Finding the pressure that gives Ga5Sb2As3 (R3m) a chosen mean nearest-neighbour distance

For Ga5Sb2As3 (R3m), the question is which pressure gives a mean nearest-neighbour distance of 2.4735 Å within 0.0040 Å. It is answered with PBE calculations, run in the unnamed plane-wave code. Only the settings 0, 2, 4 and 6 GPa are available for runs.

A first run is made at 6 GPa. It gives 2.4539 Å.

Here the value is too low, and pressure usually brings the atoms closer together. This points to 2 GPa as the next setting, which yields 2.4987 Å.

A straight line through the last two runs reaches the target at about 4.2 GPa. The nearest available setting is 4 GPa, which gives 2.4749 Å.

This is within the tolerance of the target, so the search ends after three runs.